# Screening crystals of space group I-4m2 by maximum zone-centre phonon frequency without LO shift

Which of 12 crystals of space group I-4m2 reaches a maximum zone-centre phonon frequency without LO shift of 210 cm⁻¹, within 20 cm⁻¹? We answer this with SevenNet-l3i5 in SevenNet 0.13.0, calculating one candidate at a time.

The table below shows the mean nearest-neighbour distance of each candidate, as found in earlier calculations.

\begin{tabular}{lr}
\hline
candidate & mean nearest-neighbour distance (Å) \\
\hline
Ag2PdGeO4 & 2.058 \\
GeSb2Se4 & 2.835 \\
GeSb2Te2Se2 & 2.875 \\
AlCoNiCu & 2.531 \\
MgHg2Te3 & 2.856 \\
CaCoAgAs2 & 2.674 \\
LaTa2CuO7 & 2.036 \\
MgGaIn2 & 3.145 \\
Hf2NbAlN4 & 2.143 \\
SrCoNiAs2 & 2.539 \\
CoNi2Pd3Si3 & 2.399 \\
GeBi2Te4 & 3.059 \\
\hline
\end{tabular}

This trend holds for crystals of space group I-4m2 in earlier results: as the mean nearest-neighbour distance gets larger, the maximum zone-centre phonon frequency without LO shift mostly gets lower. It guides which candidate comes next.

1. The first candidate is Ag2PdGeO4, with a maximum zone-centre phonon frequency without LO shift of 611 cm⁻¹.
2. To bring the value down, the next candidate is CaCoAgAs2, with a larger mean nearest-neighbour distance of 2.674 Å. It gives 218 cm⁻¹.

This crystal reaches the target of 210 cm⁻¹ within the tolerance, and the search stops.